Which of 11 films that contain sulfur has a work function of 5.217 eV, within 0.060 eV? We calculate the work function for one candidate at a time with PBEsol in VASP.

Each candidate's mean nearest-neighbour distance, taken from earlier calculations:

```
candidate,crystal structure,film,mean nearest-neighbour distance (Å)
Co3Te4S2(010),–,"9 Å, S at the surface",2.366
NiS(11-20),R3m,18.8 Å,2.199
NbS2(100),rutile,12.0 Å,2.367
EuS(001),rock salt,8.6 Å,2.823
CdS(110),rock salt,5.7 Å,2.655
InS(010),Pnnm,21.4 Å,2.543
TlFeNiS2(100),I-4m2,3.7 Å,2.314
TaSnS2(11-20),P6_3/mmc,6.6 Å,2.483
Ni2TeS(11-20),–,"8 Å, S at the surface",2.375
Nb2CS(11-20),P6_3/mmc,4.9 Å,2.223
V5S2O8(100),–,"11 Å, S at the surface",1.899
```

For films that contain sulfur, earlier results show that a larger mean nearest-neighbour distance mostly goes with a smaller work function. This guides the choice.

The first candidate is EuS(001). Its work function comes out as 2.537 eV.

The value is too low. Next comes NiS(11-20), whose mean nearest-neighbour distance is smaller, at 2.199 Å. It gives 5.253 eV.

The target was 5.217 eV, and this crystal meets it. We stop after two runs.